The task was to identify which of 14 crystals that contain aluminium has a formation energy of −1.695 eV/atom within 0.050 eV/atom. The formation energy was computed successively for individual candidates with PBEsol in Quantum ESPRESSO.

The volume per atom of each candidate, known from earlier calculations, is listed in the following table.

```
candidate            volume per atom (Å³)
Al2BP3 (C222)                       17.14
Al2SeS2 (Imm2)                      22.24
AlRhIr (P3m1)                       13.71
Al4GaInP6 (C222)                    21.10
Al6Co2NiRu3 (P-3m1)                 12.30
ScAlN2 (Pmc2_1)                     11.66
Al2CuAu (P2/m)                      14.86
Al3InAsP3 (Pmm2)                    22.16
ScAl2In3N6 (Cm)                     13.46
ScAlN2 (P-3m1)                       9.74
Y2Sc5AlN8 (C222)                    11.72
Al3As2N (Imm2)                      17.76
Y3Al2InN6 (P31m)                    14.78
Al3NiCuPt (P3m1)                    12.97
```

Among crystals that contain aluminium, a larger volume per atom has mostly been found together with a higher formation energy in earlier results, and the selection of candidates was guided accordingly. The search started with Al2BP3, whose formation energy comes out as −0.355 eV/atom. As the result exceeds the target, we turned to a crystal with a smaller volume per atom, namely ScAlN2 (P-3m1) (9.74 Å³), which yields −1.663 eV/atom. This agrees with the target of −1.695 eV/atom within the tolerance, so this crystal is the one sought, identified after two runs.